Problem: which of the 10 crystals of space group R-3m that contain silver has an elastic constant C33 of 179.2 GPa, to within 6.0 GPa? The elastic constant C33 is calculated with PET-OMAD-S in UPET 0.3.1, one candidate at a time. From earlier calculations, the mean nearest-neighbour distances of the candidates are as follows.

\begin{tabular}{lr}
\hline
candidate & mean nearest-neighbour distance (Å) \\
\hline
CuAg & 2.684 \\
Li4AgCl5 & 2.559 \\
Hf2AgN3 & 2.117 \\
Ag4Au & 2.857 \\
Lu4Ag2AuRu & 2.912 \\
TaAgN2 & 2.210 \\
Ca4Ag2PbBi & 3.189 \\
TaAgP2 & 2.583 \\
Lu4Ag2AuIr & 2.930 \\
AlAg & 2.760 \\
\hline
\end{tabular}

In earlier results for crystals of space group R-3m that contain silver, the mean nearest-neighbour distance and elastic constant C33 mostly move in opposite directions, a larger mean nearest-neighbour distance going with a lower elastic constant C33. This shapes the choice.

1. First, Lu4Ag2AuRu: 149.1 GPa.
2. The value is too low. Moving to a smaller mean nearest-neighbour distance, AlAg (2.760 Å) gives 181.6 GPa.

That matches the target within the tolerance, and the search is complete after two runs.